Finding the biaxial strain in the (0001) plane that gives SiGeO4 (P321) a chosen in-plane stress

Sought: the biaxial strain in the (0001) plane at which SiGeO4 (P321) has an in-plane stress of -1.0 GPa, within 0.2 GPa. Calculations with r2SCAN in VASP 6.6.1. Calculations can be run at -2, -1, +1 and +2 % and at no other settings.

Run 1 at -1 %: -0.7 GPa. The result is too high, and more stretching needs more tensile stress. The search therefore continues with -2 %, giving -1.5 GPa. The target -1.0 GPa lies between the results for -2 % and -1 %, yet both miss the tolerance. The nearest is -1 %, at -0.7 GPa. Interpolating linearly gives roughly -1.4 %.